At which share of In replaced by Ga does the lattice parameter a of InP (rock salt) reach 5.10 Å, within 0.02 Å? Calculations with PBEsol in the unnamed code answer this. Only the settings 0, 25, 50, 75 and 100 % are available for calculation.

We start at 75 % and obtain 5.20 Å. That is too high, and one run does not show which way to go, so we try 100 %. It gives 5.09 Å. This result lies close enough to the target of 5.10 Å, and the search ends after two runs. If we interpolate between the runs, the setting for exactly 5.10 Å is about 97.7 %.